Using VASP 6.6.1 with MS0, we calculate the formation energy of one candidate at a time until one of the 12 crystals of two elements comes within 0.05 eV/atom of -1.41 eV/atom.

The table below lists the mean atomic mass of each candidate, which is already known.

| candidate | mean atomic mass (u) |
|---|---|
| VRu (CsCl type) | 76.01 |
| SnS2 (I-42d) | 60.94 |
| TiMo3 (Fm-3m) | 83.93 |
| VMo3 (Fm-3m) | 84.70 |
| GaIr (Pnma) | 130.97 |
| AlSe (I4/mmm) | 52.98 |
| SiN (Pnnm) | 21.05 |
| ZrS (rock salt) | 61.64 |
| AuSn (NiAs type) | 157.84 |
| InAu (NiAs type) | 155.89 |
| TaMo3 (Fm-3m) | 117.20 |
| ZrS (NiAs type) | 61.64 |

Earlier results for crystals of two elements suggest a trend: a higher mean atomic mass usually comes with a higher formation energy. The choice of candidates follows this trend.

The search starts at AuSn, and the formation energy we obtain is -0.30 eV/atom.

Too high. We therefore choose ZrS (rock salt), with a lower mean atomic mass of 61.64 u, and obtain -1.40 eV/atom.

This crystal meets the target of -1.41 eV/atom within the tolerance, so it is the one we were looking for. The search took two runs.